The aim here is to find the strain along [010] under uniaxial stress at which the minimum direct gap of Cs5Br2Cl3 (Cmmm) reaches 6.77 eV, within 0.01 eV. The calculations use PBE0@PBE in GPAW. We took the crystal structures as relaxed beforehand with PBEsol. The settings available for the runs were -1, 0, +1 and +2 %, and no others.

Starting with 0 %, we get 6.84 eV. That is too high, and one run does not tell us which way to go, so a second run follows at +1 %. It gives 6.81 eV.

From the last two runs, a linear estimate gives about +2.3 %. We take the nearest available setting, +2 %, and obtain 6.77 eV. Since the result now agrees with the target within the tolerance, no further runs are needed.